The task is to find which of 17 crystals of space group P6_3mc reaches a longitudinal speed of sound of 4.443 km/s ±0.200 km/s. Candidates are run one by one with SevenNet-l3i5 in SevenNet.

The mean atomic mass is already known for each candidate:

| candidate | mean atomic mass (u) |
|---|---|
| MgZnSe2 | 62 |
| VSiC2 | 26 |
| CaCdGeP2 | 57 |
| Ga2InN3 | 49 |
| SiSnC2 | 43 |
| Ga2InAs3 | 80 |
| HfSiC2 | 58 |
| CdO | 64 |
| ZnO | 41 |
| B4P3N | 19 |
| Mg2Hf3O8 | 55 |
| Ga2InP3 | 58 |
| MoSiC2 | 37 |
| Sr2Li2AlSn | 56 |
| MgO | 20 |
| Mg2Ge3O8 | 30 |
| TaSiC2 | 58 |

The choice uses a trend from earlier results for crystals of space group P6_3mc: where the mean atomic mass is higher, the longitudinal speed of sound is mostly lower.

Starting with TaSiC2: 5.920 km/s.

Above the target. A higher mean atomic mass is tried with CdO (64 u), which gives 4.511 km/s.

That is the one, so no further candidates need to be checked.